Here we search for the strain along [100] under uniaxial stress that gives Al4CuAu (Cccm) a mean nearest-neighbour distance of 2.5992 Å, within 0.0020 Å, using PBEsol in VASP. Only the settings -2.4, -1.2, 0, +1.2 and +2.4 % are available for runs.

A first run at 0 % gives 2.5868 Å. So far the result is too low. We know that stretching a crystal usually moves its atoms apart, so we move to +1.2 % and get 2.5933 Å. Draw a straight line through the last two results: it hits the target near +2.3 %. The nearest setting we can use is +2.4 %, and it gives 2.6000 Å. 2.6000 Å at +2.4 % meets the target. In total we needed three runs.